The question was which strain along [0001] under uniaxial stress gave BeO (wurtzite) a mean nearest-neighbour distance of 1.624 Å, within 0.001 Å. It was answered with calculations using PBEsol in Quantum ESPRESSO. Calculations could be carried out only at -3, -1.5, 0, +1.5 and +3 %.

At 0 %, the first run gave 1.645 Å. The run left the value too high. As stretching a crystal usually moves its atoms apart, the setting was moved to -3 %, and the result was 1.624 Å. This met the tolerance, and no further runs were needed. In total, two runs were made.